## Tuning the c-axis lattice thermal conductivity at 300 K of Zn3SeS2 (P3m1) by biaxial strain in the (0001) plane

The c-axis lattice thermal conductivity at 300 K of Zn3SeS2 (P3m1) should come to 12.50 W/(m K), within 0.20 W/(m K). The biaxial strain in the (0001) plane that achieves this is sought with PBEsol in VASP. At -1.5, 0, +1.5 and +3 % a run is possible, and at no other setting.

At 0 %, the first result is 15.77 W/(m K). That is too high. One run cannot show which way to go, so a second one follows at -1.5 %. It gives 16.98 W/(m K).

Drawing a straight line through the last two results puts the target at about +4.1 %. The run at +3 %, the nearest setting, gives 12.41 W/(m K). Close enough to 12.50 W/(m K). The search stops after three runs.